We calculate the density of 14 crystals of space group Pmm2 with r2SCAN+rVV10 in VASP 6.6.1, one candidate at a time, until one comes within 0.5 g/cm³ of 4.7 g/cm³.

For every candidate the mean atomic mass is known in advance, as shown here.

\begin{tabular}{lr}
\hline
candidate & mean atomic mass (u) \\
\hline
TiSiC2 & 25 \\
Nb3AlRhMo3 & 87 \\
WMo3O8 & 50 \\
AlBN2 & 16 \\
HfMoN2 & 76 \\
Zr2HfTiSi4 & 65 \\
VWSi2 & 73 \\
AlB3N4 & 14 \\
NbW3S8 & 75 \\
AgPt2IrMo4 & 134 \\
MgGe5O6 & 40 \\
LaNbPb2O6 & 74 \\
PtRu3 & 125 \\
Ta2WMoSe8 & 106 \\
\hline
\end{tabular}

For crystals of space group Pmm2, earlier calculations suggest that mean atomic mass and density tend to rise together. The choice of the next candidate follows this trend.

For AgPt2IrMo4, the first candidate, we get 14.7 g/cm³. Too high, so we pick a candidate with a lower mean atomic mass. WMo3O8 has 50 u and gives 7.4 g/cm³. A linear estimate from the last two results points to a mean atomic mass of roughly 19 u. We take AlBN2, at 16 u the nearest one left, and obtain 2.5 g/cm³. A straight line through the last two results puts the target at a mean atomic mass of about 31 u. Of the candidates left, TiSiC2 comes nearest with 25 u, and it gives 3.7 g/cm³. From the last two results, a linear estimate gives a mean atomic mass of about 32 u. MgGe5O6, at 40 u, is the closest remaining candidate, and the calculation gives 4.7 g/cm³. Since the value is within the tolerance, this is the crystal the search was meant to find.